Calculations with G0W0@PBE in VASP are run on 9 crystals of space group R3m, one after the other, until one has a minimum direct gap of 3.9 eV within 0.1 eV. Structures were taken from an earlier relaxation with rev-vdW-DF2.

The candidates and their known mean atomic mass are listed here.

| candidate | mean atomic mass (u) |
|---|---|
| WTeS | 114.50 |
| GeTe | 100.11 |
| BN | 12.41 |
| GeSe | 75.80 |
| MoS2 | 53.36 |
| ScInAsCl | 67.54 |
| AlGaO3 | 28.94 |
| HgPbS2 | 117.98 |
| WTe2 | 146.35 |

The choice is guided by earlier results for crystals of space group R3m. In these, the minimum direct gap is mostly smaller where the mean atomic mass is higher. We start with ScInAsCl, which gives 2.4 eV. To bring the value up, a crystal with a lower mean atomic mass is chosen. This is AlGaO3 (28.94 u), which gives 3.9 eV. That is within the tolerance, so this crystal is the one sought. The search took two runs.